Calculations with PET-MAD-S 1.6 in UPET are used to identify which of 11 crystals of space group P2/m that contain tin has a mean nearest-neighbour distance of 2.6682 Å, to within 0.0500 Å. They are done one candidate at a time. The mean atomic mass is already known for each candidate and is listed below.

\begin{tabular}{lr}
\hline
candidate & mean atomic mass (u) \\
\hline
NaLiSn4As4 & 80.4 \\
SiGe2SnO8 & 35.0 \\
Sn4Pb2Te3Se3 & 125.7 \\
CuAu3Sn4 & 141.2 \\
CaCuAuSn2 & 107.6 \\
Ge2Sn4Te3Se3 & 103.3 \\
HfSn3O8 & 55.2 \\
SiGeSn2O8 & 38.8 \\
Sn4Te2SeS & 105.1 \\
WGe4SnO8 & 51.5 \\
BaSnF6 & 46.3 \\
\hline
\end{tabular}

Earlier results for crystals of space group P2/m that contain tin show that those with a higher mean atomic mass mostly have a larger mean nearest-neighbour distance. This guides the choice of the next candidate.

The first candidate is Ge2Sn4Te3Se3, and its mean nearest-neighbour distance comes out as 3.0187 Å.

This is too high, so a crystal with a lower mean atomic mass is chosen next: NaLiSn4As4, with a mean atomic mass of 80.4 u. It gives 2.7360 Å.

Since the value lies above the target, HfSn3O8 follows, with its lower mean atomic mass of 55.2 u. It yields 2.0617 Å.

The search is therefore concluded without a crystal that meets the target of 2.6682 Å. On the evidence collected and by the search rule, the mean atomic mass of the wanted crystal should lie between 55.2 u and 80.4 u. No candidate that has not yet been computed lies in this range. Of the crystals examined, NaLiSn4As4 came closest, with 2.7360 Å.